# Selecting among crystals that contain tin by mean nearest-neighbour distance

Out of 12 crystals that contain tin, one with a mean nearest-neighbour distance of 2.7915 Å is wanted, within 0.0300 Å. The mean nearest-neighbour distance of each candidate is calculated separately, with LAK in VASP. The following table gives the mean atomic mass of every candidate. These values are known beforehand.

```
candidate,mean atomic mass (u)
Ni2Sn (P6_3/mmc),79
GeSn3O8 (P2),46
Si5Sn (P-3m1),43
Si2Sn (P-3m1),58
Si3Ge5SnPb (Cm),77
TaSn2BiO6 (R-3),72
BaSrHfSnO6 (F-43m),62
Li2AuSn (F-43m),82
CdMoSnO6 (P312),47
Sn3N4 (Fd-3m),59
Ni3Cu3Sn2 (R-3m),76
ZnSnN2 (Pna2_1),53
```

Since earlier results for crystals that contain tin mostly pair a higher mean atomic mass with a larger mean nearest-neighbour distance, the mean atomic mass of each candidate serves as a guide to its mean nearest-neighbour distance.

1. Starting with GeSn3O8, the calculated mean nearest-neighbour distance is 1.9707 Å.
2. This is too low, so the next candidate has a higher mean atomic mass: Li2AuSn, whose mean atomic mass is 82 u. It gives 2.8458 Å.
3. A linear estimate puts the target at a mean atomic mass of about 80 u. Of the remaining crystals, Ni2Sn comes closest with 79 u, and its calculation gives 2.5461 Å.

After three runs, the search ends without a match. The results so far, together with the rule that guided the search, place the wanted crystal at a mean atomic mass between 79 u and 82 u. None of the remaining candidates falls in that range. The closest result was that of Li2AuSn, at 2.8458 Å.